Tuning the mean nearest-neighbour distance of BP (wurtzite) by strain along [0001] under uniaxial stress

This study addressed the strain along [0001] under uniaxial stress required for a mean nearest-neighbour distance of 1.9211 Å in BP (wurtzite), within 0.0020 Å. The mean nearest-neighbour distance was calculated with PBEsol using the unnamed plane-wave code. Only the settings -3.6, -2.4, -1.2 and 0 % were available for the calculations.

At 0 %, the initial run resulted in 1.9520 Å. Because stretching a crystal usually moves its atoms apart and the last result was too high, the search proceeded to -1.2 %. This run gave 1.9487 Å. Continuing in the same direction beyond the last setting, a run at -3.6 % gave 1.9219 Å. The target of 1.9211 Å was thus met within the tolerance, and no further runs were made.